One candidate at a time, PBEsol calculations in VASP 6.6.1 are used to find which of 8 crystals of space group Pbcn that contain oxygen reaches an effective electron mass of 0.55 mₑ, to within 0.05 mₑ. Values of minimum direct gap for the candidates are known from earlier calculations and are given in the following table.

```
candidate  minimum direct gap (eV)
HfO2                          4.69
Ga2O3                         2.57
SiO2                          5.59
Sc2O3                         3.62
GeO2                          1.90
TiO2                          2.69
LaSbO4                        3.08
WO3                           1.38
```

Previous results show that, for crystals of space group Pbcn that contain oxygen, the minimum direct gaps and effective electron masses mostly rise together: a larger minimum direct gap goes with a larger effective electron mass. The choice was made accordingly.

For Ga2O3, taken first, the effective electron mass is found to be 0.21 mₑ.

Below target, hence a candidate with a larger minimum direct gap: LaSbO4 (minimum direct gap 3.08 eV) gives 0.55 mₑ.

This matches the target within the tolerance, and the search ends with this crystal.